Selection of crystals that contain antimony by effective electron mass

This memo describes a search among 15 crystals that contain antimony for one with an effective electron mass of 0.37 mₑ, within 0.03 mₑ. Candidates are calculated one by one with PBE in Quantum ESPRESSO. Values of the minimum direct gap from earlier calculations are available for all candidates and are tabulated below.

\begin{tabular}{lrr}
\hline
candidate & structure & minimum direct gap (eV) \\
\hline
K3SbTe4 & R3c & 0.37 \\
TaSbO5 & Cmmm & 0.22 \\
BSbO4 & P6\_422 & 2.16 \\
AlB6Sb7 & R3 & 1.74 \\
ScPb2SbO6 & Fm-3m & 2.67 \\
Li3SbAs2O6 & C2/m & 0.70 \\
Cs3SbAsCl9 & P3m1 & 2.53 \\
Al6GaSb7 & R3m & 0.60 \\
Ca4B3SbO10 & Cm & 3.70 \\
ZrCoSb & half-Heusler & 1.75 \\
MgBiSbSe4 & C2/m & 1.11 \\
Li2NbSbO6 & R-3 & 3.14 \\
Cd4B3SbO10 & Cm & 2.71 \\
ScSbO4 & Cmmm & 1.44 \\
Al2GaSbN2 & P2\_1 & 1.12 \\
\hline
\end{tabular}

Among crystals that contain antimony, a larger minimum direct gap has in earlier results mostly gone with a larger effective electron mass. The choice of candidates is guided accordingly. A first calculation, for Cd4B3SbO10, gives 0.89 mₑ. The result lies above the target, so ScSbO4 is taken next because of its smaller minimum direct gap of 1.44 eV. It gives 0.33 mₑ. The linear estimate based on the last two results corresponds to a minimum direct gap of approximately 1.53 eV. The next candidate is therefore AlB6Sb7, with 1.74 eV, which gives 0.35 mₑ. This crystal matches the target of 0.37 mₑ within the tolerance. The search ends after three runs.